The question is what strain along [0001] under uniaxial stress brings the birefringence of Si3N4 (P6_3/m) to 0.0003, give or take 0.0009. It is settled by PBEsol calculations in Quantum ESPRESSO 7.5. Calculations are limited to -2.4, -1.6, -0.8 and 0 %.

The search begins at −1.6 %, which gives 0.0063. Too high. The direction is not yet known, so a second run is made at −0.8 %. It gives 0.0125. The last two runs, joined by a straight line, point to about −2.37 %. The run is made at −2.4 %, the nearest setting, and gives 0.0000. The result is within the tolerance. The search is complete after three runs.

The runs so far, listed in the order in which they were carried out.

```
strain (%)	birefringence, extraordinary less ordinary index
-1.6	0.0063
-0.8	0.0125
-2.4	0.0000
```